# Fermi velocity among crystals that contain bismuth

The target is a Fermi velocity of 12.8 ×10⁵ m/s, within 0.3 ×10⁵ m/s, among 10 crystals that contain bismuth. Each candidate is calculated in turn with LDA, using CP2K 2026.2.

Each candidate's mean nearest-neighbour distance, taken from earlier calculations, is shown in the following table.

| candidate | mean nearest-neighbour distance (Å) |
|---|---|
| TiCo2Bi (Heusler) | 2.63 |
| PbBi (WC type) | 3.39 |
| BiI (rock salt) | 3.30 |
| Co2BiP (P-6m2) | 2.35 |
| Zr2GaBi (Amm2) | 2.72 |
| CoBi (NiAs type) | 2.63 |
| MgPbBi2 (P4/mmm) | 3.26 |
| BiTe (rock salt) | 3.19 |
| CdSiBi2 (P3m1) | 2.69 |
| CuBiTe2 (R-3m) | 2.87 |

Among crystals that contain bismuth, a larger mean nearest-neighbour distance has mostly gone with a higher Fermi velocity in earlier results, and the search uses this to choose.

1. The first candidate is Co2BiP, with a Fermi velocity of 4.5 ×10⁵ m/s.
2. Since the result falls short of the target, BiTe follows, its mean nearest-neighbour distance being larger at 3.19 Å. The result is 12.7 ×10⁵ m/s.

That value meets the target of 12.8 ×10⁵ m/s, so this crystal is the one looked for.